Calculations with PET-MAD-S 1.6+D3(BJ), run in UPET 0.3.1, can tell us at which pressure the volume per atom of GaInS2 (P-6m2) comes to 23.2 Å³, within a tolerance of 0.1 Å³. It helps to keep in mind that the calculations cover just 0, 0.5, 1, 1.5 and 2 GPa, and nothing beyond these settings.

The search opens at 1.5 GPa, with a result of 22.9 Å³. It is known that pressure lowers the volume per atom. Because the result obtained so far is too low, the next run uses 0.5 GPa, and it yields 23.5 Å³. The last two points, joined by a straight line, suggest about 1.00 GPa. So the next run is at 1 GPa, the nearest setting, with a result of 23.2 Å³. The value now falls within the accepted range around the target, so the search is complete after three runs.